# Finding the share of Co replaced by Ru that gives Co5Mo3 (R32) a target mean nearest-neighbour distance

We want the mean nearest-neighbour distance of Co5Mo3 (R32) to come to 2.51 Å, give or take 0.01 Å, and we look for the share of Co replaced by Ru that does this. Each run is a SevenNet-0 calculation in SevenNet. The available settings are 0, 20, 60, 80 and 100 %, and no others can be used for a run.

We start at 0 % and obtain 2.39 Å.

With the first run at one end of the range giving too low a value, the search can only continue toward the other end. The next step is 20 %, which yields 2.40 Å.

We keep going the same way, to 80 %, and obtain 2.49 Å.

The linear estimate from the two latest results is about 93 %. The closest setting to that is 100 %, which gives 2.52 Å.

Since this lies within the tolerance, we stop here.